Arsenic vacancies and their defect formation energies: finding the one we needed

The question was which of 11 arsenic vacancies had a defect formation energy of 2.76 eV, within 0.09 eV. We calculated the defect formation energy one candidate at a time, with SevenNet-0+D3(BJ) in SevenNet.

Here is the outward shift of the neighbours for each candidate, as known from earlier calculations.

| candidate | crystal structure | defect | mean outward shift of neighbours (Å) |
|---|---|---|---|
| BAs | zinc blende | As vacancy, cell of 53 atoms | 0.235 |
| AlGaInAs3 | Imm2 | As vacancy (next to 2 Al and 2 In), cell of 29 atoms | -0.456 |
| Ga3AsN2 | Cmc2_1 | As vacancy, cell of 35 atoms | -0.356 |
| Al2In3As2P3 | R3m | As vacancy (next to 4 Al), cell of 29 atoms | -0.345 |
| InAs | zinc blende | As vacancy, cell of 31 atoms | -0.529 |
| AlInAsP | R3m | As vacancy (next to 3 Al and 1 In), cell of 31 atoms | -0.356 |
| Ga5Sb2As3 | R3m | As vacancy (site 3 of 3), cell of 29 atoms | -0.524 |
| In6As5P | Cm | As vacancy (site 2 of 5), cell of 35 atoms | -0.526 |
| Al3In3As5P | Pmm2 | As vacancy (site 5 of 5), cell of 23 atoms | -0.151 |
| AlGaAsP | R3m | As vacancy, cell of 27 atoms | -0.433 |
| AlGa2InAsP3 | Pm | As vacancy, cell of 31 atoms | -0.378 |

We relied on a trend from earlier results for arsenic vacancies: a larger outward shift of the neighbours mostly came with a higher defect formation energy.

The first candidate was the As vacancy in Al2In3As2P3, and its defect formation energy came out as 3.63 eV.

With the result above the target, we chose the As vacancy in In6As5P, which had a smaller outward shift of the neighbours at -0.526 Å, and got 1.35 eV.

We drew a straight line through the last two points, which hit the target at an outward shift of the neighbours of about -0.414 Å. The closest remaining candidate was the As vacancy in AlGaAsP (-0.433 Å), and it came out at 3.03 eV.

Joining the last two results with a straight line, we put the target at an outward shift of the neighbours of roughly -0.448 Å. We took the As vacancy in AlGaInAs3, the closest one left at -0.456 Å, and got 2.19 eV.

We stopped the search without a match. Going by the rule that guided it and what we had already computed, the outward shift of the neighbours had to land between -0.456 Å and -0.433 Å to reach 2.76 eV. No candidate we hadn't tried yet sat in that window. Of everything we ran, the As vacancy in AlGaAsP came closest, with 3.03 eV.